We sought the biaxial strain in the (010) plane at which the minimum optical phonon frequency of TaWN2 (Pmm2) reaches 131 cm⁻¹ to within 1 cm⁻¹, using PET-OMat-S calculations in UPET. Runs are available at 0, +1, +2 and +3 % and at no other settings.

An initial calculation at 0 % returned 142 cm⁻¹. An extreme setting was used for the first run, and its value exceeded the target. The remaining candidates therefore all lay to one side of it. Moving to +2 % gave 132 cm⁻¹. With this value inside the tolerance, the search was concluded.